Calculations with SevenNet-0 in SevenNet 0.13.0 determine the biaxial strain in its plane at which MoO2 (single layer) has a film height of 2.428 Å, to within 0.004 Å. Runs are available only at 0, +1, +2 and +4 %.

The first run, at 0 %, gives 2.473 Å. Run one sat at the edge of the available settings and came out too high. With one side left to search, +1 % is next. Result: 2.451 Å.

The last two runs, joined by a straight line, put the target near +2.0 %. The run at +2 %, the closest setting available, gives 2.429 Å. This is within tolerance. The search ends.